Among 14 crystals that contain yttrium, the aim is to find one with a density of 4.445 g/cm³, within 0.200 g/cm³, calculating one candidate at a time with PBEsol in VASP 6.6.1. The mean atomic mass is already known for every candidate and is listed below.

| candidate | structure | mean atomic mass (u) |
|---|---|---|
| Y2Al3BN6 | Cm | 29.47 |
| Y3Sc2InSb6 | P3m1 | 100.17 |
| YSn2 | Cmce | 108.78 |
| YCuTe2 | P3m1 | 101.91 |
| LuYO3 | R32 | 62.37 |
| YP6 | Pm-3m | 39.25 |
| LuYV2O8 | I-4m2 | 41.15 |
| YSc2In2N5 | Amm2 | 47.85 |
| YAl2GaO6 | Cm | 30.86 |
| YCdPt | I4mm | 132.13 |
| Y2MoN2O2 | P-6m2 | 47.68 |
| YO | rock salt | 52.45 |
| NdLu2YO6 | R32 | 67.91 |
| YScP2 | P4/mmm | 48.95 |

Among crystals that contain yttrium, a higher mean atomic mass has mostly gone with a higher density in earlier results, and the choice of candidates follows this. A first calculation for LuYV2O8 yields 5.288 g/cm³. To bring the value down, the next candidate is Y2Al3BN6, whose mean atomic mass is lower at 29.47 u. The result is 4.202 g/cm³. From a straight line through the last two points, a mean atomic mass of about 32.08 u should meet the target. The nearest candidate left is YAl2GaO6, at 30.86 u, giving 4.578 g/cm³. Here the tolerance is met, and this crystal is the one that was looked for.